Our question is this: which pressure brings the minimum direct gap of Au2S (Pn-3m) to 2.284 eV, to within 0.010 eV? To find out, we run calculations with r2SCAN in VASP. Before these calculations, the crystal structures had been relaxed with a different method, PBEsol. The available settings are 0, 1.5, 3 and 6 GPa, and runs can only be done at these values.

Our first run is at 0 GPa. It gives 2.433 eV. Here is what we know so far: the first run used the end of the range, and its value is too high. The remaining settings all lie on one side of it. Trying 1.5 GPa next, we get 2.353 eV. Following a straight line through the last two runs, the target should be at about 2.8 GPa. So we try 3 GPa, the nearest available setting, and get 2.278 eV. That is close enough to the target of 2.284 eV, so the search stops here after three runs.